## Exercise: the pressure that gives Mg2Pb (antifluorite) a chosen volume per atom

Exercise: at which pressure does the volume per atom of Mg2Pb (antifluorite) reach 24.56 Å³, within 0.20 Å³? Calculations with MS2 in GPAW answer this. The search is restricted to 0, 2, 4 and 8 GPa, since no other settings can be run.

We begin at 0 GPa and obtain 26.61 Å³. With the value too high and given that pressure lowers the volume per atom, the search moves to 4 GPa. Result: 24.48 Å³.

This lies within the tolerance, so the search ends after two runs. To hit 24.56 Å³ exactly, interpolation between the runs suggests about 3.85 GPa.